We looked for the pressure that brings the mean nearest-neighbour distance of Na2Te (antifluorite) to 3.0057 Å (tolerance 0.0090 Å), calculating with r2SCAN+D3(BJ) in VASP. We can carry out calculations at 0, 2, 4 and 6 GPa, and at no other settings.

We started at 0 GPa, which gives 3.1195 Å.

Pressure usually brings the atoms closer together, as is well established. With the value too high, the search moves to 2 GPa and obtains 3.0276 Å.

Since the last step did not go far enough, we went on to 4 GPa. It gives 2.9803 Å.

Neither 2 GPa nor 4 GPa gets within the tolerance of the target, although 3.0057 Å lies between their results and the two settings are neighbours. The nearer is 2 GPa, giving 3.0276 Å. Interpolating linearly gives about 2.9 GPa.